A search for a set elastic constant C11 across crystals of space group P3m1 that contain nitrogen

Goal: pick, from 13 crystals of space group P3m1 that contain nitrogen, a crystal with an elastic constant C11 of 427.33 GPa within 10.00 GPa. The elastic constant C11 comes from PET-OMAD-S runs in UPET, one candidate at a time.

The following table gives the formation energy of the candidates, taken from earlier calculations.

\begin{tabular}{lr}
\hline
candidate & formation energy (eV/atom) \\
\hline
TiTaNbN3 & -1.432 \\
HfTi2Mo3N6 & -1.108 \\
In6PN5 & 0.033 \\
AlGa4InN6 & -0.611 \\
ZrHfTiN3 & -1.936 \\
GaAlN2 & -1.048 \\
GaBSbN3 & 0.054 \\
In3SbPN & 0.140 \\
B3P2N & -0.310 \\
TiTaCN & -0.952 \\
Al5GaPN5 & -1.130 \\
Ga3In2AsN6 & -0.070 \\
Ga5BP2N4 & -0.406 \\
\hline
\end{tabular}

Earlier results show a trend within crystals of space group P3m1 that contain nitrogen. A higher formation energy mostly comes with a lower elastic constant C11, which points to the next candidate.

Starting with In3SbPN, we obtain 85.40 GPa.

The value undershoots, so we select ZrHfTiN3, whose formation energy of -1.936 eV/atom is lower. This gives 421.25 GPa.

This crystal satisfies the target of 427.33 GPa within the tolerance, and the search closes after two runs.